The task is to pick, from 8 single layers, a crystal with an electron affinity of 4.4 eV within 0.1 eV. We calculate the electron affinity with PBE in GPAW 26.7.0, one candidate at a time. All structures were first relaxed with rVV10 and then used as they were. For each candidate the band gap is already known from earlier calculations. These values are collected below.

| candidate | band gap (eV) |
|---|---|
| CrSiTe3 | 0.6 |
| AlN | 2.9 |
| MoTe2 | 1.0 |
| GeS | 1.7 |
| WSe2 | 1.5 |
| MoSe2 | 1.4 |
| WTe2 | 1.0 |
| MnCl3 | 0.6 |

The choice is guided by a trend seen in earlier results for single layers: a larger band gap mostly comes with a smaller electron affinity.

1. Starting with AlN, we obtain 2.4 eV.
2. Being below the target, this points to a smaller band gap, so we try MoSe2 at 1.4 eV. It yields 3.9 eV.
3. The result is too low. Following the rule of thumb, we pick MoTe2, which has a smaller band gap of 1.0 eV, and obtain 3.8 eV.
4. Against expectation, MoTe2 moved away from the target, a reminder that the band gap is only a rough guide. Since the result is too low, we move to CrSiTe3, whose band gap of 0.6 eV is smaller. Its result is 4.4 eV.

This is the crystal that was sought, so the search ends here.